# Controlling the density of Nb2Ge2BiSb (P4mm) by biaxial strain in the (100) plane

At what biaxial strain in the (100) plane does the density of Nb2Ge2BiSb (P4mm) reach 9.60 g/cm³ within 0.02 g/cm³? Runs with PBEsol in VASP 6.6.1 settle this. Calculations are available only at -1.6, -0.8, 0, +0.8 and +1.6 %, so the answer must be chosen from these settings.

Starting at 0 % gives 9.50 g/cm³.

It is known that stretching a crystal usually lowers its density. The present value is too low, so the search moves to -0.8 % and obtains 9.60 g/cm³.

The result is within the tolerance, which ends the search after two runs.